At which pressure does the density of states near the Fermi level of YNi (Pnma) come to 0.712 states/eV per atom, within 0.005 states/eV per atom? This is found out here by a series of calculations with PBEsol, carried out in SIESTA. Runs are restricted to a fixed set of settings, namely 0, 2.5, 5 and 10 GPa.

To begin with, a calculation is made at 0 GPa. It gives 0.759 states/eV per atom. The first run was made at an end of the range, and the value obtained was too high. Only the settings on one side therefore remain, so 2.5 GPa is tried next. It gives 0.741 states/eV per atom. From the last two runs, a straight line gives about 6.5 GPa for the target. The closest available setting, 5 GPa, is chosen, and 0.715 states/eV per atom is found. The target is therefore met within the tolerance, and the search ends here after three runs.